## Finding the biaxial strain in the (0001) plane that gives InAs (wurtzite) a wanted volume per atom

For InAs (wurtzite), we look for the biaxial strain in the (0001) plane that brings the volume per atom to 27.183 Å³, within 0.070 Å³. Each setting is calculated with GFN1-xTB, using tblite 0.8.0. The calculations are limited to -4.5, -3, -1.5 and 0 %, and no other settings are possible.

We start at 0 % and obtain 28.115 Å³. So far the result is too high. From physics we know that stretching a crystal usually gives it more volume. Following that, the next run is at -1.5 %, which gives 27.626 Å³. Drawing a straight line through the last two points puts the target near -2.9 %. We run at -3 %, the closest setting, and get 27.139 Å³. This meets the target: at -3 % the value is 27.139 Å³. The search took three runs.